Among 13 crystals of space group Fm-3m, one is sought whose maximum zone-centre phonon frequency without LO shift equals 1689 cm⁻¹ within 60 cm⁻¹. Each candidate is calculated in turn with r2SCAN in GPAW.

The following table summarizes the volume per atom of the candidates, as obtained in earlier calculations.

```
candidate  volume per atom (Å³)
Rb2PtI6                   41.02
Li3Ge                     15.08
Na3As                     22.20
Li3Sb                     17.66
Na3Bi                     27.53
ZrZn3                     15.96
Cs2TeI6                   46.79
Rb2SnCl6                  28.99
Rb2PbCl6                  29.98
Mg2FeH6                    7.15
Li3Bi                     19.00
K3Bi                      39.27
Sr2FeH6                   11.29
```

Among crystals of space group Fm-3m, a larger volume per atom has mostly gone with a lower maximum zone-centre phonon frequency without LO shift in earlier results, and the search makes use of this. For the first candidate, Rb2PbCl6, the calculated maximum zone-centre phonon frequency without LO shift is 282 cm⁻¹. Because the last result is too low, the search moves to a crystal with a smaller volume per atom, namely Mg2FeH6 (7.15 Å³). The result is 1993 cm⁻¹. The last two results, joined by a straight line, indicate a volume per atom of about 11.21 Å³. The next candidate is therefore Sr2FeH6, whose volume per atom of 11.29 Å³ is closest, and the calculation gives 1657 cm⁻¹. Since this result is within the tolerance of the target value, the search among the candidates is complete.